Pressure needed to reach a target minimum direct gap in BaTiO3 (Amm2)

We look for the pressure at which the minimum direct gap of BaTiO3 (Amm2) equals 2.235 eV, allowing a tolerance of 0.020 eV. The answer comes from calculations with WC in FLEUR MaX-R8.1. The crystal structures were relaxed beforehand with PBEsol, a different method from the one used for the values here. For this question, results exist at 0, 2.5, 5 and 10 GPa only.

The first run, at 0 GPa, gives 2.383 eV.

The search began at one boundary of the settings, where the value proved too high. Moving to the only side left, it tries 2.5 GPa and finds 2.233 eV.

This is close enough to 2.235 eV to stop, after two runs in total.